**Finding the biaxial strain in the (001) plane that gives HfSnPb2O6 (P4mm) a chosen in-plane stress**

This example asks at which biaxial strain in the (001) plane the in-plane stress of HfSnPb2O6 (P4mm) equals -2.712 GPa, to within 0.300 GPa. We answer it by calculations in UPET with PET-OMAD-S. Calculations are available only at the following settings: -1, -0.5, +0.5 and +1 %.

The first run, at -0.5 %, gives -1.268 GPa.

The value so far is too high. Since more stretching needs more tensile stress, the next setting should lie on the side this indicates, so we try -1 %. It gives -2.529 GPa. The result lies within the tolerance, so no further runs are needed.